Finding the right strain along [1-100] under uniaxial stress for a chosen volume per atom in FeNi2Pt (P-6m2)

We set out to find which strain along [1-100] under uniaxial stress gives FeNi2Pt (P-6m2) a volume per atom of 12.83 Å³, within 0.01 Å³, by calculating with MACE-MPA-0 in MACE 0.3.16. Only certain settings are open to the calculations here, namely -2.4, -1.2, 0, +1.2 and +2.4 %.

The first run, at 0 %, gives 12.73 Å³. So far the value is too low. Since stretching a crystal usually gives it more volume, the next setting to try is +2.4 %, which gives 12.83 Å³. That lies within the tolerance, and no further runs are needed.